The target is a density of 10.144 g/cm³ for WMo3C4 (Pmm2), with a tolerance of 0.020 g/cm³. The biaxial strain in the (001) plane is varied between runs, each calculated with r2SCAN in VASP 6.6.1. At settings other than 0, +0.8, +1.6 and +2.4 %, no runs could be done.

A first run is made at 0 %. It gives 10.373 g/cm³.

The current result is too high, and stretching a crystal usually lowers its density. This fixes the side on which the next setting is chosen. At +1.6 % the calculation gives 10.145 g/cm³. This lies within the tolerance, and the search ends after two runs.